Crystals that contain nitrogen: a search on band gap

Target: a band gap of 0.98 eV, within 0.04 eV. The candidates are 8 crystals that contain nitrogen. We run optB88-vdW calculations in SIESTA 5.4.2, one crystal after another. The geometries come from an earlier relaxation with PBEsol. Known values of mean atomic mass for the candidates:

```
candidate           mean atomic mass (u)
Y3Ga2InN6 (P3m1)                   50.42
Sc3GaN4 (Pmmm)                     32.58
Sc3AlN4 (I4/mmm)                   27.23
K2PNO6 (Pm)                        21.92
AlIn3N4 (R3m)                      53.43
Hf3N4 (Fd-3m)                      84.50
WMoN2 (P-6m2)                      76.95
Hf4AlN3 (P6_3/mmc)                 97.87
```

Among crystals that contain nitrogen, a higher mean atomic mass mostly goes with a smaller band gap. This comes from earlier results. It helps us pick the next candidate.

Candidate 1 is WMoN2. It gives 0.00 eV. The result is below the target. The next candidate should have a lower mean atomic mass. We take Y3Ga2InN6, whose mean atomic mass is 50.42 u, and get 0.98 eV. This crystal matches the target within the tolerance. The search is done.